Matching a target effective hole mass among crystals of three elements

Among 11 crystals of three elements, we look for one with an effective hole mass of 1.44 mₑ, within 0.05 mₑ, calculating each candidate separately with WC in ABINIT. These calculations start from structures that had already been relaxed with PBEsol. For each candidate, the minimum direct gap is already available from earlier calculations.

| candidate | structure | minimum direct gap (eV) |
|---|---|---|
| Mg3PH3 | Pm-3m | 2.51 |
| CdZnS2 | P-4m2 | 1.33 |
| Zr2SN2 | P-3m1 | 1.58 |
| ZnCdSe2 | P-4m2 | 0.68 |
| ScAlN2 | R-3m | 2.52 |
| Mg3H3N | Pm-3m | 3.55 |
| Mg3SbH3 | Pm-3m | 1.61 |
| YAlO3 | P3m1 | 3.06 |
| Al3Sb2As | P3m1 | 0.36 |
| LiPbBr3 | cubic perovskite | 1.38 |
| MgSiN2 | I-42d | 3.61 |

The choice here is guided by earlier results for crystals of three elements: a larger minimum direct gap mostly comes with a larger effective hole mass. First in line is Zr2SN2, with a calculated value of 0.42 mₑ. The value falls short of the target, so the next choice is MgSiN2, whose minimum direct gap is larger at 3.61 eV. Its result is 1.43 mₑ. This crystal meets the target within the tolerance, which ends the search after two runs.